Our task is to find, among 10 crystals of two elements, a crystal whose minimum direct gap equals 2.48 eV within 0.08 eV. Calculations with PBE+D2 in ABINIT 10.8.3 are carried out for one candidate at a time.

Earlier work has established the volume per atom of all candidates. The values are as follows.

<table>
<tr><th>candidate</th><th>structure</th><th>volume per atom (Å³)</th></tr>
<tr><td>GaP</td><td>wurtzite</td><td>19.862</td></tr>
<tr><td>ZrCl4</td><td>P2/c</td><td>28.232</td></tr>
<tr><td>BeTe</td><td>wurtzite</td><td>22.197</td></tr>
<tr><td>GaN</td><td>rock salt</td><td>9.575</td></tr>
<tr><td>Rb2S</td><td>antifluorite</td><td>37.896</td></tr>
<tr><td>Rb2Se</td><td>antifluorite</td><td>42.373</td></tr>
<tr><td>BeS</td><td>wurtzite</td><td>14.265</td></tr>
<tr><td>Rb2Te</td><td>antifluorite</td><td>50.162</td></tr>
<tr><td>Li2S</td><td>antifluorite</td><td>15.451</td></tr>
<tr><td>BeSe</td><td>wurtzite</td><td>17.065</td></tr>
</table>

Since earlier results for crystals of two elements show that a larger volume per atom mostly accompanies a smaller minimum direct gap, we let the volume per atom guide the choice. We begin with Li2S, for which the calculation gives 4.25 eV. Since the value is too high, the next candidate should have a larger volume per atom. We choose Rb2S (37.896 Å³), which gives 2.49 eV. The calculation for Rb2S gives 2.49 eV, within the tolerance of the target, and the search is complete after two runs.